Sequential PBEsol calculations in VASP are used to identify, among 11 crystals of four elements, a crystal with a minimum direct gap of 2.668 eV within 0.070 eV. From earlier calculations, the candidates have the following volumes per atom:

```
candidate   structure  volume per atom (Å³)
Li2MgTa2O7     I4/mmm                 11.53
Al2Ga5InN8      I-4m2                 11.62
Mg3In2GeO8         Cm                 11.74
TaNb2BiO10        P-4                 13.88
SrSn2PbO6       P-6m2                 15.01
NaLaZr2O6       Fm-3m                 13.83
Hf2SiGe3N8         Cm                 10.85
ZnCd2SeS2        Imm2                 23.89
Zn2CdTe2S          Cm                 26.61
TiCdSb2S6          R3                 22.21
LiScPb2O6       P-31m                 12.64
```

For crystals of four elements, a smaller minimum direct gap is mostly found together with a larger volume per atom, according to earlier results. Candidates are chosen accordingly.

The search starts with TiCdSb2S6: 0.890 eV. The result is too low. Next is a crystal with a smaller volume per atom: Li2MgTa2O7, with 11.53 Å³. It gives 2.645 eV. As this result lies within tolerance of the target value, this crystal is the one sought.